The aim is to find the biaxial strain in the (11-20) plane at which the volume per atom of FeCO3 (R-3c) reaches 9.195 Å³, within 0.020 Å³. Calculations with PBEsol in the unnamed code are used to answer this. The choice is limited to -2, -1, 0, +1 and +2 %, because runs were possible only at these settings.

The search begins at 0 %, and the result there is 9.390 Å³. Up to this point the value was too high. It is known that stretching a crystal usually gives it more volume, so the search moved to −1 % and obtained 9.290 Å³. A linear estimate from the last two runs puts the target at about −1.9 %, so the next run is at −2 %, the nearest setting available. It gives 9.196 Å³. This meets the target within the tolerance, which ended the search.

The following table gives every run from this section in the order of calculation.

```
strain (%),volume per atom (Å³)
0,9.390
-1,9.290
-2,9.196
```